### Which of the crystals that contain nitrogen had the band gap we wanted

The question was which of 14 crystals that contain nitrogen had a band gap of 1.6 eV, within 0.1 eV. We calculated the band gap one candidate at a time, with LDA in the unnamed plane-wave code. This was the mean atomic mass we already knew for each candidate:

```
candidate        mean atomic mass (u)
Hf2N2O (Cc)                        80
HfN (NiAs type)                    96
TaN (NiAs type)                    97
TaN (rock salt)                    97
BN (wurtzite)                      12
Nb8N5 (Cmmm)                       63
Ga3AlN4 (Cm)                       37
Mg2NbN3 (Cmcm)                     31
SrTaNO2 (Pm)                       63
AlN (P6_3/mmc)                     20
P3N5 (C2/c)                        20
TaN (P-62m)                        97
Mo2N (R-3m)                        69
ScGa7N8 (Fmm2)                     40
```

We relied on a trend from earlier results for crystals that contain nitrogen: a higher mean atomic mass mostly came with a smaller band gap. The first candidate was TaN (rock salt), and its band gap came out as 0.0 eV. With the result below the target, we chose Mo2N, which had a lower mean atomic mass at 69 u, and got 0.0 eV. The value was too low. Next came Ga3AlN4, a crystal with a lower mean atomic mass (37 u), and it gave 2.5 eV. The linear estimate from the last two results gave a mean atomic mass of about 49 u for the target. Nearest among the rest was ScGa7N8, at 40 u, with a result of 1.5 eV. That matched the target of 1.6 eV, and the search ended after four runs.